# Which biaxial strain in the (11-20) plane gives GaInO3 (R3c) the wanted volume per atom

Which biaxial strain in the (11-20) plane puts the volume per atom of GaInO3 (R3c) at 11.10 Å³, allowing 0.04 Å³ either way? Runs with PET-MAD-S 1.6+D3(BJ) in UPET 0.3.1 provide the answer. Runs were possible at a fixed set of values, namely -3, -1.5, 0, +1.5 and +3 %.

We start at 0 %. The result is 10.89 Å³. A known effect guides the next step: stretching a crystal usually gives it more volume. The value so far is too low. So the search moves to +1.5 %. That run gives 11.09 Å³. It lies within the tolerance of the target. No further run is needed.